We want the pressure at which the mean nearest-neighbour distance of In2Ag3Au (P-6m2) comes to 2.733 Å, give or take 0.003 Å, and we are finding it with PBEsol in VASP. Runs are only possible at 0, 2, 4 and 8 GPa.

First up is the run at 0 GPa, which gives 2.765 Å. Our current value is too high, and pressure usually brings the atoms closer together. That tells us which side to search, so the next setting was 4 GPa, giving 2.734 Å. That result falls inside the tolerance, which completes the search.